Search among crystals of three elements for a given Young's modulus

This search looked for a crystal among 9 crystals of three elements whose Young's modulus came to 146.26 GPa within 5.00 GPa, calculating each candidate in turn with PET-OMAD-S in UPET. The following table gives the mean nearest-neighbour distance of the candidates, as found in earlier calculations.

| candidate | structure | mean nearest-neighbour distance (Å) |
|---|---|---|
| Ba3SrS4 | Pm-3m | 3.1320 |
| Zn4CdTe5 | R3m | 2.6452 |
| VPO4 | I4_1/a | 1.6588 |
| GaIn3Sb4 | R3m | 2.7544 |
| AlIn2As3 | I-4m2 | 2.5525 |
| HfNb7N8 | Cmmm | 2.1694 |
| ZrPtSi2 | Pmn2_1 | 2.5709 |
| Ga4Sb3P | Amm2 | 2.5062 |
| TaSbO5 | Cmmm | 1.9050 |

In earlier results for crystals of three elements, those with a larger mean nearest-neighbour distance had mostly shown a lower Young's modulus. The candidates were selected on this basis.

1. The first candidate, VPO4, gave a Young's modulus of 188.52 GPa.
2. The result exceeded the target, and TaSbO5, whose mean nearest-neighbour distance was 1.9050 Å, was chosen for its larger mean nearest-neighbour distance. It gave 145.92 GPa.

This crystal met the tolerance, and the search stopped after two runs.